### Minimum direct gap of ZrSnN2Cl2 (single layer) as a function of biaxial strain in its plane

PBEsol calculations in VASP 6.6.1 locate the biaxial strain in its plane that gives ZrSnN2Cl2 (single layer) a minimum direct gap of 1.55 eV, within 0.01 eV. We can run calculations only at -2, -1, 0, +1 and +2 %.

The search begins at 0 %, which gives 1.59 eV. With the value too high and only one run done, we test +2 % to find the direction. It returns 1.52 eV.

A linear estimate from the last two results points to roughly +1.1 %, so the next run goes to +1 %, the closest available setting, and returns 1.55 eV. The result lies within the tolerance, which ends the search after three runs.